Ga2SeS (R3m): determination of the biaxial strain in the (0001) plane required for a specified band gap

The task is to find the biaxial strain in the (0001) plane at which the band gap of Ga2SeS (R3m) reaches 1.57 eV, to within 0.03 eV. Calculations with r2SCAN+D4 in VASP are used to answer it. For this study, calculations are possible at -1, 0, +1 and +2 % and at no other setting.

The first run, at 0 %, gives 1.71 eV. The result exceeds the target, but one run cannot show the trend. A second run at +2 % gives 1.32 eV. A straight line through the last two runs reaches the target at about +0.7 %. The nearest available setting is +1 %, which gives 1.55 eV. That is close enough to the target, and the search stops at this point.